I searched 14 crystals of three elements for a minimum direct gap of 1.774 eV, allowing 0.200 eV. The calculations were made with SCAN in VASP, one candidate after another. The structures were not relaxed in these calculations but had been relaxed with HSE06 before.

Below is the mean atomic mass of every candidate, which did not need to be calculated:

| candidate | mean atomic mass (u) |
|---|---|
| Mg2GeO4 (I-42d) | 26.5 |
| GaCuS2 (R-3m) | 49.3 |
| Ba2HfSe4 (I4/mmm) | 109.9 |
| Mg6Se5S (C2/m) | 47.7 |
| SiPbO4 (F-43m) | 49.9 |
| AlSiP3 (Pnma) | 29.6 |
| SiGeO4 (F-43m) | 27.5 |
| AlAgS2 (I-42d) | 49.7 |
| HfSiO4 (F-43m) | 45.1 |
| NbAuN2 (R-3m) | 79.5 |
| NbAlO4 (P2_12_12) | 30.6 |
| MgGeO3 (R-3) | 29.0 |
| GaCuSe2 (R-3m) | 72.8 |
| Pb3TeSe2 (P2/m) | 151.2 |

To choose the next candidate, I relied on earlier results for crystals of three elements: those with a higher mean atomic mass mostly show a smaller minimum direct gap.

The first candidate was SiGeO4, for which the minimum direct gap came out as 5.004 eV. To bring the value down, the next crystal needed a higher mean atomic mass. I took NbAuN2, with 79.5 u, and the result was 0.250 eV. The last two results, taken on a straight line, point to a mean atomic mass of about 62.8 u. With 72.8 u, GaCuSe2 comes nearest of the remaining candidates, and its result was 0.737 eV. To bring the value up, the next crystal needed a lower mean atomic mass. I took SiPbO4, with 49.9 u, and the result was 1.711 eV. This crystal is therefore the one sought, found after four runs.